Screening films that contain zinc for a target ionisation energy

Among 15 films that contain zinc, the one with an ionisation energy of 5.03 eV, within 0.05 eV, was sought by calculating one candidate after another with PBE in the unnamed plane-wave code. For each candidate, the band gap is already known from previous calculations and is shown below.

| candidate | crystal structure | film | band gap (eV) |
|---|---|---|---|
| ZnAlInO4(11-20) | R3m | 4.9 Å | 1.2 |
| ZnHg2SeS2(11-20) | P3m1 | 6.2 Å | 1.2 |
| ZnBe3TeSe2S(010) | Cm | 15.2 Å | 1.7 |
| ZnSiN2(11-20) | P3m1 | 10.7 Å | 0.9 |
| MnZn4Se5(11-20) | R3m | 6.1 Å | 0.6 |
| Mg2Zn8Se5S5(11-20) | – | 8 Å, Se at the surface | 2.4 |
| MgZn3Cd2O6(100) | C2 | 5.1 Å | 1.3 |
| MgZnSe2(11-20) | R3m | 12.4 Å | 2.0 |
| Zn2CdO3(100) | Cmc2_1 | 15.4 Å | 0.7 |
| Zn4CdO5(10-10) | – | 14 Å, Cd at the surface | 0.4 |
| MgZnCd2S2O2(110) | Amm2 | 5.2 Å | 1.3 |
| Ca2Zn3SnSb4(10-11) | – | 14 Å, Sn at the surface | 0.4 |
| ZnCdSe2(11-20) | R3m | 12.6 Å | 1.3 |
| Mg2Zn8S5O5(11-20) | – | 8 Å, O at the surface | 1.7 |
| InGaZnO4(11-20) | R3m | 6.7 Å | 1.5 |

Since earlier results for films that contain zinc mostly pair a larger band gap with a higher ionisation energy, candidates were chosen with this in mind.

The first calculation, for Mg2Zn8Se5S5(11-20), gives an ionisation energy of 5.99 eV. Being too high, the result leads to InGaZnO4(11-20), a candidate with a smaller band gap of 1.5 eV. Its calculation gives 6.33 eV. Against the expected trend, the result for InGaZnO4(11-20) lies further from the target, a sign that more than the band gap matters. The search proceeds. Since the result lies above the target, the next candidate has a smaller band gap. It is Zn4CdO5(10-10), at 0.4 eV, and it gives 4.99 eV. The value is close enough to 5.03 eV to identify this crystal as the one sought, after three runs.